The search covers 9 crystals of space group R-3m. Its aim is an elastic constant C13 of 89.8 GPa, within 2.0 GPa. Each step is one calculation with PBE in the unnamed plane-wave code. The table below lists one value per candidate. That value is the volume per atom, taken from earlier calculations.

```
candidate,volume per atom (Å³)
CsS2O6,11.5
In4AuPt,23.6
AgHF2,15.0
Y3In2N5,14.0
Sc3AlN4,10.7
Sc3InN4,11.9
TiSn3S8,23.6
Sc3GaN4,11.0
Ga3In2N5,11.0
```

Earlier results for crystals of space group R-3m show a trend. Those with a larger volume per atom mostly have a lower elastic constant C13. This guides the choice of candidate. The first candidate is Y3In2N5. Its elastic constant C13 comes out as 80.5 GPa. A result that is too low calls for a smaller volume per atom. The candidate Sc3InN4 has 11.9 Å³. It yields 88.7 GPa. This is the crystal sought. The search stops after two runs.